Which of 12 crystals that contain tin has an effective electron mass of 0.391 mₑ, within 0.020 mₑ? To answer this, the effective electron mass of one candidate after another is calculated with PBE in Quantum ESPRESSO 7.5.

Previous calculations supply the minimum direct gap of all candidates, as shown in the table below.

| candidate | minimum direct gap (eV) |
|---|---|
| Si5SnC6 (P31m) | 2.5 |
| BaSc2SnO6 (R3) | 3.0 |
| Zn2SnO4 (Imma) | 0.9 |
| SnO2 (I-4) | 2.2 |
| HfSnO4 (P-4m2) | 1.9 |
| CsRbSnCl6 (F-43m) | 2.5 |
| Mg2ZrSnO6 (P4/mmm) | 1.0 |
| MgZnSnO4 (Pmma) | 1.4 |
| SiSn3O8 (Cmmm) | 1.0 |
| BaZr2SnO6 (Pmm2) | 3.1 |
| Zr3Sn3N8 (P-6) | 1.1 |
| ZnGeSn2O4 (Cm) | 1.8 |

Earlier results for crystals that contain tin show that those with a larger minimum direct gap mostly have a larger effective electron mass. This trend guides the choice of the next candidate.

The first calculation, for HfSnO4, yields an effective electron mass of 0.281 mₑ.

To raise the value toward the target, we move to a larger minimum direct gap with Si5SnC6, whose minimum direct gap is 2.5 eV. Its result is 0.398 mₑ.

This crystal meets the requirement, and the search is complete after two runs.